## Selecting one of the cadmium-doped crystals by its change in volume per atom

Calculations with r2SCAN in the unnamed plane-wave code search 13 cadmium-doped crystals for a change in volume per atom of 2.2 %, within 0.2 %. One candidate is calculated at a time. The distance to the site's neighbours of every candidate is known from earlier calculations. It is listed in the following table.

| candidate | crystal structure | defect | mean distance to neighbours (Å) |
|---|---|---|---|
| Ti2InC | P6_3/mmc | Cd-doped, cell of 32 atoms | 3.0804 |
| ZnAg2SiO4 | Pc | Cd-doped, cell of 32 atoms | 2.1594 |
| CuBS2 | I-42d | Cd-doped, cell of 40 atoms | 2.4614 |
| InGaZnO4 | R3m | Cd-doped, cell of 28 atoms | 2.1315 |
| Mo | bcc | Cd-doped, cell of 32 atoms | 2.8104 |
| Ba2SrPt3Sb3 | R32 | Cd-doped, cell of 36 atoms | 2.7218 |
| AlBiO3 | R3c | Cd-doped, cell of 40 atoms | 2.4073 |
| AlGa2In3N6 | P3m1 | Cd-doped, cell of 36 atoms | 2.2419 |
| NbAlRu2 | Heusler | Cd-doped, cell of 32 atoms | 2.7393 |
| ZnAg2I4 | Pmn2_1 | Cd-doped, cell of 28 atoms | 2.8127 |
| LaYAl2O6 | R32 | Cd-doped, cell of 40 atoms | 2.1492 |
| MgZn3Hg2S6 | Cm | Cd-doped, cell of 24 atoms | 2.5116 |
| Rh3Pb2S2 | R-3m | Cd-doped, cell of 28 atoms | 2.8811 |

Earlier results for cadmium-doped crystals suggest a rule. A larger distance to the site's neighbours mostly comes with a smaller change in volume per atom. Candidates were chosen with this in mind. The search starts with Cd-doped InGaZnO4. The result is 3.0 %. This exceeds the target. Cd-doped AlGa2In3N6 is chosen next, since its distance to the site's neighbours of 2.2419 Å is larger. The result is 1.9 %. A linear estimate from the last two results gives a distance to the site's neighbours of about 2.2118 Å. The closest remaining crystal is Cd-doped ZnAg2SiO4, at 2.1594 Å. Its result is 2.1 %. This is the crystal that was looked for. No further crystals were checked.